The search covers 14 crystals that contain lutetium. For each candidate, VASP calculates the formation energy with PBE+D3(BJ). The target is -1.246 eV/atom, with a tolerance of 0.060 eV/atom. The table below gives the known volume per atom of each candidate. The values are taken from earlier calculations.

| candidate | structure | volume per atom (Å³) |
|---|---|---|
| NaLuH2F2 | R3m | 12.822 |
| LuTlPI | R3m | 29.979 |
| LuNbSe4 | P-6m2 | 23.289 |
| LuCuH2F2 | R3m | 13.037 |
| LuTe | zinc blende | 36.658 |
| LuTaCl8 | P2 | 27.258 |
| LuS | NiAs type | 19.277 |
| LuAuCl4 | C2/m | 27.098 |
| LuIn2Bi2As | P-6m2 | 36.073 |
| LuScI2O2 | P4mm | 21.319 |
| LuNbS6 | Pm | 19.634 |
| LuAgNF | R3m | 14.950 |
| LiLuH2F2 | R3m | 11.539 |
| LuAuH2F2 | R3m | 14.594 |

For crystals that contain lutetium, earlier results show a trend. Where the volume per atom is larger, the formation energy is mostly higher. The choice of candidates follows this trend. LuTaCl8 is calculated first. It gives -1.758 eV/atom. This result is too low. The next candidate therefore has a larger volume per atom. It is LuIn2Bi2As, with a volume per atom of 36.073 Å³. Its result is -0.141 eV/atom. A linear estimate from the last two results points to a volume per atom of about 30.049 Å³. The closest remaining candidate is LuTlPI, with 29.979 Å³. Its result is -1.050 eV/atom. The search ends without a match. The results so far and the search rule place the wanted volume per atom between 27.258 Å³ and 29.979 Å³. None of the untried candidates has a value in that range. The closest result was for LuTlPI, with -1.050 eV/atom.